Among 12 crystals of three elements, we look for an effective electron mass of 0.36 mₑ within 0.02 mₑ, computing each candidate with PBE+D3 in CP2K.

Before the search starts, we list the band gap of each candidate from earlier calculations.

| candidate | structure | band gap (eV) |
|---|---|---|
| SnPbCl6 | R3 | 2.32 |
| Rb3HI2 | P4/mmm | 3.01 |
| SiSnC2 | P6_3mc | 1.81 |
| CaMg2N2 | P-3m1 | 1.92 |
| K3HI2 | P4/mmm | 3.34 |
| ZnCdTe2 | R3m | 0.67 |
| Cd2SeS | R3m | 0.65 |
| GaInO3 | Cm | 1.01 |
| K2IBr | P4/mmm | 3.02 |
| Na3HI2 | P4/mmm | 3.32 |
| MgZn3Se4 | Cm | 1.45 |
| ZnSnO3 | C2/m | 1.19 |

Earlier results indicate that, among crystals of three elements, the effective electron mass is mostly larger when the band gap is larger. We let this guide the search.

We begin with K2IBr and find 0.32 mₑ.

The result lies below the target. We move to a larger band gap and choose Na3HI2 (3.32 eV), which yields 0.35 mₑ.

This crystal matches the target of 0.36 mₑ, and the search stops after two runs.